In this example, the question is at which pressure the minimum direct gap of TlPbI3 (cubic perovskite) reaches 2.096 eV, within 0.050 eV. To answer it, we run calculations with G0W0@PBE in VASP. As a preparation step, all crystal structures were relaxed with PBE. In this tutorial, the only settings we can run are 0, 2, 4 and 6 GPa.

To begin, a run at 6 GPa yields 1.076 eV. With the first run at the end of the range and its value too low, the settings on one side are all that is left. The run with 4 GPa gives 1.365 eV. A straight line through the last two runs reaches the target at about -1.1 GPa. The nearest available setting is 0 GPa, which gives 2.113 eV. That is within the tolerance of the target, so the search is finished.